### Finding the biaxial strain in the (001) plane that gives LaAl2BiO6 (P4_2/mcm) a chosen minimum direct gap

Calculations with r2SCAN+D3(BJ) in VASP are used to find out at which biaxial strain in the (001) plane the minimum direct gap of LaAl2BiO6 (P4_2/mcm) equals 3.45 eV, within 0.01 eV. Only the following settings are available for runs: -3, -2, -1 and 0 %.

Starting at 0 %, we find 3.52 eV. The result at the extreme setting exceeds the target, which leaves settings on a single side. Of these, -2 % is the next to run, and it returns 3.45 eV. That is within the tolerance, and the search is complete.